### Setting the surface energy of ZrTiVN3 (P3m1) by varying the thickness of a film with (11-20) faces

Calculations with MACE-MPA-0 in MACE 0.3.16 are used to find the thickness of a film with (11-20) faces at which the surface energy of ZrTiVN3 (P3m1) equals 1.96 J/m² within 0.01 J/m². Only the settings 4.6, 6.1, 7.6 and 9.1 Å are available for calculation, and no values in between can be run.

At 6.1 Å, the first calculation gives 2.00 J/m².

That lies above the target. To find the direction, a second run is made at 9.1 Å, and it gives 1.96 J/m².

That result is within the tolerance, and the search stops after two runs.